For a set of 9 films that contain gallium, a candidate with an ionisation energy of 6.134 eV, within 0.010 eV, was sought. The calculations were performed with VASP 6.6.1 and PBEsol, one candidate at a time. For each candidate, the mean nearest-neighbour distance obtained in earlier calculations is summarized in the table below.

```
candidate            crystal structure                     film  mean nearest-neighbour distance (Å)
Ga4InP5(11-20)                     R3m                    5.9 Å                                 2.35
AlGa4As4P(100)                   I-4m2                    6.0 Å                                 2.42
GaAgO2(110)                      I-42d                    7.2 Å                                 1.90
AlGa2As2P(010)                      Cm                    7.9 Å                                 2.37
Al2Ga2AsP2Cl3(100)                   –  10 Å, As at the surface                                 2.36
Ga2InSbP2(11-20)                  P3m1                    8.1 Å                                 2.44
Ga2In3Sb2As3(11-20)                R3m                    4.3 Å                                 2.54
Al4GaSb2P3(11-20)                  R3m                    8.1 Å                                 2.43
GaAlAs2(100)                    Pmn2_1                    6.0 Å                                 2.45
```

For films that contain gallium, earlier results indicate that the ionisation energy is mostly lower when the mean nearest-neighbour distance is larger. This relation was applied in selecting the candidates. For Ga2In3Sb2As3(11-20), the first candidate, the ionisation energy was calculated as 5.024 eV. A crystal with a smaller mean nearest-neighbour distance was required, since the result was too low. For Ga4InP5(11-20), with 2.35 Å, the calculation yielded 5.358 eV. A straight line through the last two results put the target at a mean nearest-neighbour distance of about 1.91 Å. Of the candidates left, GaAgO2(110) came nearest, at 1.90 Å, and gave 6.132 eV. Since this result lies within the tolerance, the search was concluded with this crystal.